## Target uniaxial stress of LiHf2InO6 (R3) and the corresponding strain along [0001] under uniaxial stress

A uniaxial stress of -1.663 GPa, within 0.300 GPa, was sought for LiHf2InO6 (R3) by varying the strain along [0001] under uniaxial stress. All runs were performed with PBEsol in VASP. Only the values -2, -1, +1 and +2 % can be sampled in the calculations.

The calculation at +1 %, the first of the series, gave 1.484 GPa.

Because more stretching needs more tensile stress, a value that is too high indicates on which side the next setting should lie. Accordingly, -2 % was tried, with a result of -3.084 GPa.

By a linear estimate, the target is reached at about -1.1 %. The run at the nearest setting, -1 %, yielded -1.525 GPa.

As this falls within the tolerance, no further settings were examined.

A complete list of the runs, arranged in order of execution, is given in the following table.

```json
[
  {"strain (%)": 1, "uniaxial stress (GPa)": 1.484},
  {"strain (%)": -2, "uniaxial stress (GPa)": -3.084},
  {"strain (%)": -1, "uniaxial stress (GPa)": -1.525}
]
```